Among 10 crystals of three elements, we look for one whose transverse speed of sound comes to 1.1 km/s within 0.1 km/s, calculating the transverse speed of sound with SevenNet-0 in SevenNet 0.13.0 for one candidate after another. The mean nearest-neighbour distance of each candidate is already known from earlier calculations and is listed in the following table.

```
candidate          mean nearest-neighbour distance (Å)
SnSiO4 (Pc)                                     1.7413
Hf2AlN (R-3m)                                   2.4180
Co2Rh3Ru7 (P-62m)                               2.6095
MgGeO3 (R-3)                                    1.9193
CaMgTe4 (P2_1/c)                                2.8680
Zr3HfMn8 (P3m1)                                 2.5784
TaSi7C8 (R3m)                                   1.9012
Mg3Zn2O5 (C2/m)                                 2.1295
Al2PN (P3m1)                                    2.0107
K4TeO5 (P-1)                                    2.2503
```

Earlier results for crystals of three elements show that those with a larger mean nearest-neighbour distance mostly have a lower transverse speed of sound. This guides the choice among the candidates. For the first candidate, K4TeO5, the transverse speed of sound is found to be 2.3 km/s. Being too high, this points towards a larger mean nearest-neighbour distance. The candidate Co2Rh3Ru7, with a mean nearest-neighbour distance of 2.6095 Å, gives 2.0 km/s. To bring the result down, a crystal with a larger mean nearest-neighbour distance is chosen, namely CaMgTe4 at 2.8680 Å, and it yields 1.1 km/s. The value lies within the tolerance, so this is the crystal the search was meant to find.